# HfSiO4 (I4_1/amd): the strain along [100] under uniaxial stress required for a given band gap

Calculations with PBEsol in VASP 6.6.1 were used to find the strain along [100] under uniaxial stress at which HfSiO4 (I4_1/amd) has a band gap of 5.16 eV, within 0.01 eV. Before these calculations, the structures were relaxed with PBE. Only 0, +1.2, +2.4 and +3.6 % are available as settings for these runs.

First, a run at +1.2 % was made, giving 5.12 eV.
Too low a value was obtained, and one run does not show which way to go. A second run at +3.6 % gave 5.02 eV.
The last two runs, joined by a straight line, reach the target at about +0.2 %. The run at 0 %, the nearest available setting, gave 5.16 eV.
With this result the target of 5.16 eV is reached within the tolerance, and the search was ended after three runs.

The runs referred to above are summarised in the following table, in the order in which they were performed.

```
strain (%)  band gap (eV)
1.2                  5.12
3.6                  5.02
0                    5.16
```